The aim is to find the biaxial strain in the (0001) plane that brings the density of CoNiMoSi3 (R3m) to 6.069 g/cm³, to within 0.008 g/cm³. Each run is a calculation with PBEsol in VASP 6.6.1. Calculations are available only at -0.8, 0, +0.8 and +1.6 %.

A first run at 0 % yields 6.176 g/cm³. So far the value is too high. It is known that stretching a crystal usually lowers its density, and this points to +0.8 % as the next setting. The calculation there gives 6.122 g/cm³. Drawing a straight line through the last two results puts the target near +1.59 %. The run is made at +1.6 %, the nearest available setting, and gives 6.068 g/cm³. This meets the target of 6.069 g/cm³ within the tolerance, which ends the search.